Calculations with MS2 in VASP determine the band gap of 12 crystals of two elements, one at a time, until one comes to 2.16 eV, within 0.10 eV. All calculations use crystal structures relaxed previously with r2SCAN.

The mean atomic mass is already known for each candidate:

\begin{tabular}{lr}
\hline
candidate & mean atomic mass (u) \\
\hline
TiN (NiAs type) & 30.9 \\
TiO2 (rutile) & 26.6 \\
SiGe3 (Cm) & 61.5 \\
La2Ni3 (Cmce) & 90.8 \\
Ta2O5 (C2/c) & 63.1 \\
InAs (zinc blende) & 94.9 \\
SiGe3 (P2\_1/m) & 61.5 \\
SiGe (P-3m1) & 50.4 \\
CaSe (rock salt) & 59.5 \\
TiO2 (Pnma) & 26.6 \\
InSb (zinc blende) & 118.3 \\
Ir2W (Cmcm) & 189.4 \\
\hline
\end{tabular}

Earlier data on crystals of two elements show that the band gap is mostly smaller where the mean atomic mass is higher. This holds for crystals of two elements and directs the search.

1. The first candidate is Ir2W, with a band gap of 0.00 eV.
2. Too low, so the search moves to a lower mean atomic mass. InSb, with 118.3 u, gives 0.00 eV.
3. With the value too low, the next candidate is TiN, with a lower mean atomic mass (30.9 u). It yields 0.00 eV.
4. The target lies above this value, so TiO2 (rutile), at a lower mean atomic mass of 26.6 u, is calculated next: 2.23 eV.

This crystal satisfies the target, and no further candidates are needed.